Determination of the biaxial strain in the (001) plane at which Pd5PtGe3 (Amm2) reaches a specified density

This entry records the search for the biaxial strain in the (001) plane at which the density of Pd5PtGe3 (Amm2) reaches 11.505 g/cm³, within 0.020 g/cm³. Each run is a PET-OMAD-S calculation performed in UPET. Calculations are available only at the following settings: -3, -1.5, 0, +1.5 and +3 %.

The search begins at 0 %, where the result is 11.749 g/cm³.

So far the result is too high. It is known that stretching a crystal usually lowers its density. The search therefore moves to +3 %, which yields 11.508 g/cm³.

This is close enough to the target of 11.505 g/cm³ to satisfy the tolerance. The search therefore ends, having required two runs.